# Which strain along [001] under uniaxial stress gives Sn (I4_1/amd) the wanted volume per atom

This entry looks for the strain along [001] under uniaxial stress at which Sn (I4_1/amd) has a volume per atom of 28.24 Å³, within 0.01 Å³. The runs use r2SCAN-L in VASP. No setting other than -1, -0.5, 0, +0.5 and +1 % is open for a run.

The first run, at 0 %, gives 28.11 Å³.

The last result was too low. The choice of the next setting follows from the fact that stretching a crystal usually gives it more volume. That setting is +1 %. It yields 28.24 Å³.

That is within the allowed distance from 28.24 Å³. The search is complete.